Using PBEsol in VASP 6.6.1, I looked for the pressure at which the lattice parameter c of Na2TaNbO6 (Pmm2) equals 3.9879 Å to within 0.0040 Å. Only the following settings could be computed: 0, 3, 6, 9 and 12 GPa.

At 12 GPa, the result is 3.8977 Å.

So far the value was too low. It is well established that pressure usually shortens the lattice parameters, so the next setting to try was 9 GPa, and it gave 3.9146 Å.

Right direction, not far enough. The next run, at 6 GPa, gives 3.9338 Å.

Fitting a straight line to the last two runs points to about -2.5 GPa. The nearest setting, 0 GPa, gives 3.9855 Å.

This is within the tolerance, so the search is over.